Tuning the density of Ga3AsPN (Cm) by biaxial strain in the (001) plane

At which biaxial strain in the (001) plane does the density of Ga3AsPN (Cm) reach 5.18 g/cm³, within 0.01 g/cm³? This was determined by PBEsol calculations in VASP. Results can be obtained at -0.5, 0, +0.5 and +1 %, but not at intermediate or further settings.

The search begins at 0 %, where the result is 5.21 g/cm³. The result up to this point is too high. Given that stretching a crystal usually lowers its density, the setting +0.5 % is taken next, and it gives 5.18 g/cm³. As this lies within the tolerance around the target value, 5.18 g/cm³, the search stops here after two runs.